# Finding the right strain along a shortest lattice vector under uniaxial stress for a chosen effective electron mass in Mo2SeS3 (single layer)

We want the strain along a shortest lattice vector under uniaxial stress at which Mo2SeS3 (single layer) has an effective electron mass of 0.551 mₑ, to within 0.009 mₑ, and we find it with PBEsol calculations in GPAW 26.7.0. The choice is limited to the settings that can actually be calculated, namely -0.75, 0, +0.75 and +1.5 %.

The first run, at -0.75 %, gives 0.571 mₑ. The opening run sat at one end of the range of settings, and its value was too high. With only one direction left to explore, we move to +0.75 %, which produces 0.495 mₑ. Since the runs at -0.75 % and +0.75 % bracket the target, we try 0 %, which lies between them, and get 0.525 mₑ. Neither -0.75 % nor 0 % works. These neighbouring settings give results on either side of the target of 0.551 mₑ, but both fall outside the tolerance. The best we can do is -0.75 %, which gives 0.571 mₑ, while a straight line between the two results crosses the target at about -0.42 %.